Question: which of 11 crystals that contain nitrogen has a minimum direct gap of 2.82 eV, within 0.10 eV? The minimum direct gap is calculated with HSE06@PBE in GPAW, one candidate at a time. Structures had been relaxed with PBEsol before these calculations. The mean atomic mass of each candidate is already known:

```
candidate	structure	mean atomic mass (u)
B6PN5	R3	13.82
YNbSN2	P-6m2	48.38
KNaZrN2	P-4m2	36.27
Ga3In5N8	Cmm2	55.96
BaSnC2S2N2Cl2	Pm	44.31
CsTeCN	Pnma	71.63
Al2BN3	P3m1	17.80
Al2Ga2AsN3	Fmm2	38.79
NaGeNO	Pca2_1	31.41
SrMg2N2	P-3m1	32.85
SrZrN2	R-3m	51.71
```

The choice uses a trend from earlier results for crystals that contain nitrogen: where the mean atomic mass is higher, the minimum direct gap is mostly smaller.

The search starts with NaGeNO, which gives 4.37 eV. To lower the result, the next crystal has a higher mean atomic mass: YNbSN2, 48.38 u, giving 1.44 eV. A linear estimate puts the target at a mean atomic mass of about 40.39 u. Al2Ga2AsN3, at 38.79 u, is the nearest remaining candidate and gives 1.63 eV. Since the value is too low, the next candidate has a lower mean atomic mass: SrMg2N2, with 32.85 u. Result: 2.96 eV. By a straight line through the last two points, the target lies near a mean atomic mass of 33.48 u. KNaZrN2, with 36.27 u, comes closest and gives 2.83 eV. With this result the target 2.82 eV is met, and this crystal is the answer.